We want the biaxial strain in the (010) plane at which Si (C2/m) has a density of 2.25 g/cm³. A tolerance of 0.01 g/cm³ is allowed. The runs use LDA in CP2K. Runs are possible only at 0, +1.2, +2.4 and +3.6 %.

The first run is at 0 %. It gives 2.30 g/cm³. So far the value is too high. Physics helps here: stretching a crystal usually lowers its density. The next run therefore uses +2.4 % and gives 2.21 g/cm³. Draw a straight line through the last two points. It hits the target near +1.3 %. The next run is at +1.2 % and gives 2.25 g/cm³. The result lies within the tolerance, so the search is over.